Adjustment of share of As replaced by P to obtain a prescribed entropy at 298 K for AlAs (zinc blende)

The target is an entropy at 298 K of 21.42 J/(K·mol of atoms) for AlAs (zinc blende), with an accepted deviation of 0.30 J/(K·mol of atoms). The required share of As replaced by P is found from a series of PBEsol calculations in VASP. No setting other than 0, 25, 50, 75 and 100 % can be used in a run.

The first run is made at 50 % and gives 24.43 J/(K·mol of atoms). This value is above the target. Since the direction of the required change cannot be inferred from a single run, a second run is made at 100 %, which gives 21.24 J/(K·mol of atoms). The target is thereby met within the tolerance, so no further runs are made. If the results are interpolated, a value of exactly 21.42 J/(K·mol of atoms) corresponds to a setting of about 97.2 %.